We want the density of CuPtSn2 (Pnnm) to be 10.584 g/cm³, give or take 0.030 g/cm³. The setting we change is the biaxial strain in the (001) plane. Each run is a PET-OMAD-S calculation in UPET 0.3.1. Pick from -3, -1.5, 0, +1.5 and +3 %. Those are the only settings we can run.

The first try is at 0 %, and it gives 10.747 g/cm³. With the value too high, we look to what we know: stretching a crystal usually lowers its density. This points to +1.5 %, which gives 10.603 g/cm³. This is close enough to the target of 10.584 g/cm³, and we stop after two runs.